**Target width of the top valence band of GaN (zinc blende): determination of the pressure**

The pressure is sought at which GaN (zinc blende) has a width of the top valence band of 3.54 eV within 0.01 eV. Each run is a PBE calculation in the unnamed plane-wave code. The accessible settings are limited to -2, -1, 0, 0.9, 2.1, 4.5, 9, 15, 22.5 and 30 GPa.

A first run at −1 GPa yields 3.48 eV.

Too low, with no direction known from one run. A second run at 0.9 GPa gives 3.53 eV. The target 3.54 eV is met within the tolerance, which ends the search after two runs.